CsAu (CsCl type): finding the right strain along [001] under uniaxial stress for a target volume per atom

This search looks for the strain along [001] under uniaxial stress that brings the volume per atom of CsAu (CsCl type) to 38.40 Å³ (tolerance 0.03 Å³). Calculations use PBE+D3(BJ) in GPAW 26.7.0. The available settings are limited to -3.6, -2.4, -1.2 and 0 %, and the answer must be sought among these.

Run 1 at -1.2 % gives 38.24 Å³. With the value too low and knowing that stretching a crystal usually gives it more volume, we step over to 0 %. That run gives 38.42 Å³. Close enough to 38.40 Å³, so we're done. Interpolated between runs, exactly 38.40 Å³ would come at roughly -0.13 %.